**Searching crystals that contain silver for a wanted shear modulus**

We search 11 crystals that contain silver for one with a shear modulus of 39.04 GPa, allowing 1.00 GPa either way. Each candidate is calculated on its own, with r2SCAN in GPAW.

Before we start, it helps to look at the volume per atom of each candidate. These values come from earlier calculations:

| candidate | volume per atom (Å³) |
|---|---|
| NaAl2AgSe4 (I-4) | 25.5 |
| ScAg (CsCl type) | 19.9 |
| LaAl3Ag2 (P6/mmm) | 19.8 |
| Zn2AlAgS4 (I-42m) | 20.3 |
| Cs2AgBiBr6 (Fm-3m) | 36.6 |
| Li2AgSn (Heusler) | 17.1 |
| Li2AgPb (F-43m) | 18.8 |
| GaAgHg2Se2S2 (Fmm2) | 25.6 |
| InAgS2 (I-42d) | 24.6 |
| NbAg3Te3Se (R3m) | 32.1 |
| AlAg (WC type) | 16.5 |

Earlier results tell us something useful about crystals that contain silver: when the volume per atom is larger, the shear modulus is mostly lower. This guides which candidate we pick. We begin with ScAg, and the result is 35.98 GPa. To bring the value up, we go to a crystal with a smaller volume per atom: Li2AgPb, at 18.8 Å³. This gives 19.63 GPa. Li2AgPb moved us away from the target, which the rule of thumb did not predict. This shows that the volume per atom is only part of the story. We continue the search. Since the result is too low, the next candidate should have a smaller volume per atom. We take AlAg (16.5 Å³) and get 38.49 GPa. This is the one we were after, with the target of 39.04 GPa met, and the search ends after three runs.